Finding the strain along [001] under uniaxial stress that gives CoNiSi4 (P4/mmm) a target transverse strain

The question here is at which strain along [001] under uniaxial stress the transverse strain of CoNiSi4 (P4/mmm) reaches 0.280 %, within 0.060 %, and we answer it with PBE calculations in Quantum ESPRESSO 7.5. The calculations can only be carried out at -1.5, -0.75, +0.75 and +1.5 %, so the answer has to come from among these settings.

The search begins at +0.75 %, where the value is -0.323 %. Our current value is too low. Physics points the way here: a crystal that is stretched in one direction usually shrinks across it. Following that, we moved to -0.75 % and obtained 0.315 %. That is close enough to the target of 0.280 %, and no further runs are needed.